Task: find the share of Ir replaced by Pd at which the density of Co3Ir (P-6m2) reaches 12.52 g/cm³, within 0.20 g/cm³. Calculations with PBEsol in the unnamed plane-wave code answer this. The available settings are 0, 25, 50, 75 and 100 %, and nothing in between can be run.

Run one: 50 %, giving 11.66 g/cm³. The value falls short of the target. To find the direction, a second run is made at 75 %. Result: 10.88 g/cm³. A straight line through the last two runs reaches the target near 22 %. The nearest available setting is 25 %, which gives 12.45 g/cm³. Here the search ends, since the result is within the tolerance.